Which of 10 crystals of space group P-6m2 has a minimum optical phonon frequency of 187.9 cm⁻¹, to within 5.0 cm⁻¹? Each candidate is calculated in turn with MACE-MPA-0 in MACE 0.3.16. Previously calculated values of the bulk modulus are as follows for each candidate.

| candidate | bulk modulus (GPa) |
|---|---|
| TaVB2 | 167.49 |
| Mn2CoCuGe2 | 118.58 |
| Ti4AlInC2 | 139.96 |
| Mn2CdTe3 | 41.26 |
| TaAlCo6 | 196.73 |
| La2CuAgSi2 | 59.38 |
| VCo2MoP4 | 206.36 |
| TaVBe2C2 | 300.52 |
| AuPd2Sn | 83.01 |
| Nb5CN4 | 360.45 |

In earlier results for crystals of space group P-6m2, those with a higher bulk modulus have mostly had a higher minimum optical phonon frequency. This trend, which holds for crystals of space group P-6m2, is used to guide the choice.

1. VCo2MoP4 is tried first and gives 126.3 cm⁻¹.
2. Since this lies below the target, the next candidate is TaVBe2C2, with a higher bulk modulus of 300.52 GPa. It gives 184.4 cm⁻¹.

This is the crystal being sought, so the search ends here.